**Finding the wanted ionisation energy among films with (110) faces**

You want to know which of 11 films with (110) faces comes to an ionisation energy of 7.2 eV, give or take 0.2 eV. I work through them one at a time with LDA in VASP. I relaxed the crystal structures beforehand with HSE06, a different method from the one behind these values.

Earlier calculations give the band gap for each candidate, listed below.

| candidate | crystal structure | film | band gap (eV) |
|---|---|---|---|
| CdZnS2(110) | I-42d | 7.9 Å | 1.833 |
| MgZnSe2(110) | I-42d | 8.2 Å | 2.192 |
| Mg3BN3(110) | P4/mmm | 8.7 Å | 0.588 |
| HfO2(110) | P2_1/c | 3.6 Å | 3.879 |
| Sr2MgSb2(110) | Cmc2_1 | 9.2 Å | 0.735 |
| ZnMoO4(110) | P2/c | 3.6 Å | 3.192 |
| MgF2(110) | rutile | 16.4 Å | 5.816 |
| Ba2Sn3O8(110) | C2/m | 11.4 Å | 2.006 |
| ZrO2(110) | P2_1/c | 10.9 Å | 3.722 |
| Ca2Ge3O8(110) | C2/m | 5.1 Å | 3.151 |
| CuBSe2(110) | I-42d | 9.3 Å | 1.188 |

The choice follows a trend from earlier results for films with (110) faces: a larger band gap mostly comes with a higher ionisation energy.

The first candidate is ZnMoO4(110), with an ionisation energy of 7.9 eV. That is too high, so I take a crystal with a smaller band gap next: Ba2Sn3O8(110), whose band gap is 2.006 eV. It gives 5.2 eV. A straight line through the last two results puts the target at a band gap of about 2.885 eV. Of the crystals left, Ca2Ge3O8(110) comes nearest (3.151 eV), and it gives 7.2 eV. This meets the target 7.2 eV within the tolerance, and the search ends with this crystal.